Using PBEsol in Quantum ESPRESSO, I search for the pressure that gives Pt2Ge (P6_3/mmc) a density of 17.08 g/cm³, with a tolerance of 0.03 g/cm³. In this workflow I am limited to the settings 0, 1.5, 3, 4.5 and 6 GPa.

The run at 6 GPa comes first and gives 17.34 g/cm³. So far the result has been too high. Pressure raises the density, which is why I chose 4.5 GPa for the next run. The result was 17.21 g/cm³. The straight line through the last two results crosses the target at about 3.0 GPa. At the nearest setting, 3 GPa, I get 17.07 g/cm³. This meets the target: 3 GPa gives 17.07 g/cm³. I needed three runs.

I collect all of the runs in the following table, in the order in which they were made.

| pressure (GPa) | density (g/cm³) |
|---|---|
| 6 | 17.34 |
| 4.5 | 17.21 |
| 3 | 17.07 |